This memo records a search among 8 films with (110) faces for an ionisation energy of 6.1 eV within 0.1 eV, calculating one candidate at a time with HSE03 in VASP 6.6.1. The crystal structures were relaxed beforehand with a different method, r2SCAN. Known band gaps of the candidates, from earlier calculations, are as follows.

```
candidate	crystal structure	film	band gap (eV)
Sn4PbSe5(110)	I4/mmm	9.0 Å	0.6
TlPbI3(110)	Cmcm	13.1 Å	2.9
InSb(110)	zinc blende	11.5 Å	1.0
ZnO(110)	rock salt	7.6 Å	0.9
AlP(110)	zinc blende	13.5 Å	1.6
BAs(110)	zinc blende	8.5 Å	1.0
BSb(110)	zinc blende	3.7 Å	1.3
ZrSnS4(110)	Imma	10.3 Å	1.8
```

Among films with (110) faces, band gap and ionisation energy mostly rise together in earlier results: a larger band gap goes with a higher ionisation energy. The search uses this. First run: InSb(110), giving 4.8 eV. The result is below the target, so the next candidate has a larger band gap: ZrSnS4(110), at 1.8 eV. It gives 6.7 eV. A straight line through the last two results places the target at a band gap of about 1.5 eV. Of the remaining candidates, AlP(110) is nearest, at 1.6 eV, and gives 6.1 eV. This crystal meets the target of 6.1 eV within tolerance. The search ends after three runs.